Target: a bulk modulus of 131.5 GPa, within 8.0 GPa, among 11 crystals of space group C2/m. Candidates were calculated one by one with PET-OMAD-S in UPET.

Earlier calculations give the mean nearest-neighbour distance of each candidate:

```
candidate	mean nearest-neighbour distance (Å)
Au3Pd2Ir	2.771
BaMg2SbAs	2.873
HfTi2MoC4	2.156
LaAg2PS4	2.565
YSc4N5	2.217
YTlTeS	2.916
TaPd5	2.712
Hf4ZnGa6Ag	2.709
Y6ScGaN8	2.336
BaMg2BiAs	2.891
Ti4NbN5	2.100
```

Earlier results for crystals of space group C2/m suggest that the bulk modulus is mostly lower where the mean nearest-neighbour distance is larger, and the search uses this as a guide.

1. The search starts with BaMg2BiAs, giving 38.7 GPa.
2. Below the target, hence a smaller mean nearest-neighbour distance: Y6ScGaN8, with 2.336 Å, gives 167.4 GPa.
3. The last two results, taken on a straight line, point to a mean nearest-neighbour distance near 2.491 Å. Next is LaAg2PS4, closest at 2.565 Å. It gives 68.3 GPa.

No crystal was found. On the evidence gathered and the rule steering the search, the mean nearest-neighbour distance ought to lie between 2.336 Å and 2.565 Å, and no untried candidate has a mean nearest-neighbour distance in that range. The best result was Y6ScGaN8's, at 167.4 GPa.